How the density of HfTi3Si4 (Pm) depends on biaxial strain in the (001) plane

For HfTi3Si4 (Pm), I searched for the biaxial strain in the (001) plane that gives a density of 5.968 g/cm³, within 0.010 g/cm³. The runs used MACE-MPA-0 in MACE. At the moment the only settings I can compute are -2, -1, 0, +1 and +2 %.

The first run, at 0 %, gives 5.858 g/cm³. The current value is too low. The relevant fact here is that stretching a crystal usually lowers its density. Following it, the next setting is -1 %. That run gives 5.915 g/cm³.

Drawing a straight line through the last two points puts the target near -1.9 %. The nearest setting I can use is -2 %. It gives 5.974 g/cm³. This is close enough to 5.968 g/cm³. The search ends after three runs.

The table below lists every run in the order it was done.

```
strain (%)  density (g/cm³)
0                     5.858
-1                    5.915
-2                    5.974
```